We look for a crystal among 12 crystals that contain tellurium with a Debye temperature of 163 K. A deviation of up to 5 K is accepted. Each candidate is calculated separately with VASP at the PBEsol level.

The table below shows the mean nearest-neighbour distance for each candidate. These values come from earlier calculations.

| candidate | mean nearest-neighbour distance (Å) |
|---|---|
| SrTeO3 (P2_1/m) | 2.035 |
| Zn3CdTe3Se (Pmm2) | 2.562 |
| CaMgTe2 (P3m1) | 2.846 |
| CaPb3Te4 (Pm-3m) | 3.209 |
| Zn2CdTeS2 (P3m1) | 2.430 |
| CsKMgTe2 (P-4m2) | 3.179 |
| Sr2CaTe3 (P-3m1) | 3.237 |
| Cd3Te2Se (I-4m2) | 2.734 |
| Zn3Be3Te2Se3S (P31m) | 2.298 |
| MgHg3Te4 (P-43m) | 2.805 |
| Pb4TeSe2S (C2/m) | 3.031 |
| Mg3CdTe4 (P-43m) | 2.791 |

The choice is guided by earlier results for crystals that contain tellurium. They show that a larger mean nearest-neighbour distance mostly comes with a lower Debye temperature.

For Zn3CdTe3Se, the first candidate, we get 214 K. This is too high. So we pick a crystal with a larger mean nearest-neighbour distance: CaMgTe2, at 2.846 Å. It gives 115 K. A linear estimate from the last two points suggests a mean nearest-neighbour distance near 2.708 Å. The closest remaining crystal is Cd3Te2Se, at 2.734 Å. The result is 166 K. This crystal meets the target of 163 K within the tolerance. We stop here, after three runs.